### Which pressure gives EuCO3 (R3m) the right lattice parameter c

Here we're looking for the pressure that gives EuCO3 (R3m) a lattice parameter c of 8.109 Å, within 0.060 Å. The calculations are done with PET-OMat-S in UPET 0.3.1. The runs are limited to 0, 3, 6 and 12 GPa, with nothing in between.

The first run, at 0 GPa, gives 8.871 Å.

We know that pressure usually shortens the lattice parameters. With the current value too high, the sensible next step is 3 GPa, and that gives 8.400 Å.

From a straight line through the last two runs, the target should be around 4.9 GPa. We run at 6 GPa, the nearest available setting, and get 8.071 Å.

This is close enough to 8.109 Å, within the tolerance, so the search is done after three runs.